Question: for which share of S replaced by Te is the mean nearest-neighbour distance of Mg2ZnHgS4 (I-42m) equal to 2.48 Å, within 0.01 Å? I settle it with calculations at the PBEsol+U level in VASP 6.6.1. For the calculations, I am limited to 0, 25, 50, 75 and 100 %.

I start at 75 %, which gives 2.51 Å. Since the result is too high and a single run shows no direction, I add a run at 50 %. It yields 2.48 Å. That is close enough to the target of 2.48 Å, and I stop.